# Finding the strain along [0001] under uniaxial stress that gives AlBN2 (R3m) a chosen basal-plane lattice thermal conductivity at 300 K

The question here is at which strain along [0001] under uniaxial stress the basal-plane lattice thermal conductivity at 300 K of AlBN2 (R3m) reaches 27.5 W/(m K), within 0.2 W/(m K). We answer it with PBEsol calculations in VASP 6.6.1. The list of possible settings is short: -1, -0.5, 0, +0.5 and +1 %. Nothing outside that list can be run.

First we try 0 %. The result is 28.5 W/(m K). That is too high, and from one run we can't tell which way to go. So we try +0.5 % as well, which gives 29.5 W/(m K). If we draw a straight line through the last two points, it hits the target near -0.50 %. So we run at -0.5 %, the closest available setting, and get 27.4 W/(m K). That is within the tolerance of the target, so the search ends here.